Biaxial strain in the (100) plane as a control on the in-plane stress of ZrHfTi2Si8 (Pm)

To determine the biaxial strain in the (100) plane that gives ZrHfTi2Si8 (Pm) an in-plane stress of 1.410 GPa (within 0.300 GPa), I performed calculations with SevenNet-l3i5 in SevenNet. The available data are limited to the settings -1.6, -0.8, +0.8 and +1.6 %.

The run at −0.8 %, with which I began, gives −1.495 GPa.

It is known that more stretching needs more tensile stress. With the current value too low, this points me towards +1.6 %, where the result is 3.030 GPa.

A linear estimate from the last two results places the target near +0.74 %. I therefore ran at +0.8 %, the closest setting available, which gives 1.528 GPa.

With this result inside the tolerance, no further runs are needed. The search took three runs.